Goal: find the pressure that gives AlBN2 (Amm2) an effective hole mass of 1.588 mₑ, to within 0.010 mₑ. Each run is an LDA calculation in CP2K. Geometries were taken from an earlier relaxation with rVV10. We can only run the calculations at 0, 0.5, 1 and 1.5 GPa.

Starting at 0 GPa yields 1.867 mₑ. The first run used an end setting and gave a value that was too high. Only settings on one side remain. The next is 1 GPa, which gives 1.695 mₑ. A straight line through the last two runs reaches the target near 1.62 GPa. The closest available setting is 1.5 GPa, which gives 1.584 mₑ. The value is close enough. The search ends after three runs.